Calculations with r2SCAN in the unnamed plane-wave code were run to find the share of Ge replaced by Sn that brings the volume per atom of Ge3N4 (P6_3/m) to 16.5 Å³, within 0.2 Å³. Calculations can only be run at 0, 33.3, 66.7, 83.3 and 100 %.

Starting at 83.3 %, the calculation yields 15.8 Å³. Since the value is too low and the direction is not yet known, a second run follows at 33.3 %, giving 13.7 Å³.

According to a straight line through the last two runs, about 100 % should meet the target. The run at 100 %, the closest setting, gives 16.6 Å³. This lies within the tolerance, and the search ends here.